## Finding the strain along [0001] under uniaxial stress that gives InAlSb2 (R3m) a chosen mean nearest-neighbour distance

The question is which strain along [0001] under uniaxial stress brings the mean nearest-neighbour distance of InAlSb2 (R3m) to 2.724 Å, within 0.001 Å. Runs with PBE in GPAW 26.7.0 are used to find it. The search is restricted to -3, -2, -1 and 0 %, since runs are possible at these settings alone.

The search begins at -3 %, which gives 2.711 Å. The last result was too low. The correction follows from the fact that stretching a crystal usually moves its atoms apart. The next run was made at -2 %. This gave 2.717 Å. Following a straight line through the two latest results, the target should lie near -0.8 %. The run is made at -1 % and yields 2.724 Å. With this result, the target of 2.724 Å is met within the tolerance. The search is complete.